**The longitudinal speed of sound of BaS (rock salt) as a function of share of S replaced by Se**

For BaS (rock salt), which share of S replaced by Se brings the longitudinal speed of sound to 4.106 km/s, give or take 0.030 km/s? We find out by running PBE in SIESTA. Only the settings 0, 25, 50, 75 and 100 % can actually be computed here.

The first run, at 75 %, gives 3.835 km/s. The value is too low, and one run alone does not show the direction, so we add a run at 50 %. Result: 3.945 km/s. A straight line through the last two runs reaches the target at about 13 %. The nearest available setting is 25 %, and it gives 4.097 km/s. So 25 % does it, with 4.097 km/s. That took three runs.